At which biaxial strain in the (001) plane does the band gap of MnPS3 (C2/m) come to 1.72 eV, within 0.01 eV? I settle this with r2SCAN calculations in GPAW. For the structures, I used those obtained earlier by relaxation with rev-vdW-DF2. The set of settings I can compute is fixed to -1, 0, +1 and +2 %, and no other setting can be checked.

I begin with a run at 0 % and obtain 1.68 eV. The result falls short of the target. To see which way to move, I make a second run at +1 %, which gives 1.71 eV. That meets the target of 1.72 eV within the tolerance, and the search ends after two runs.